You vary the biaxial strain in its plane for BiSbTe3 (single layer) until its band gap comes to 0.574 eV within 0.010 eV. The calculations run in GPAW with PBEsol+D3(BJ). A separate PBEsol relaxation fixed the crystal structures before this step. You can run the calculation only at 0, +0.8, +1.6 and +2.4 %.

Run one uses 0 % and returns 0.801 eV.

The first value is too high, and the setting behind it already lies at the edge of the range. The remaining candidates all lie on one side, and +1.6 % comes next. It yields 0.648 eV.

From a linear estimate, the target lies at about +2.37 %. You run the nearest setting, +2.4 %, which gives 0.577 eV.

The run at +2.4 % gives 0.577 eV, close enough to 0.574 eV. You stop here after three runs.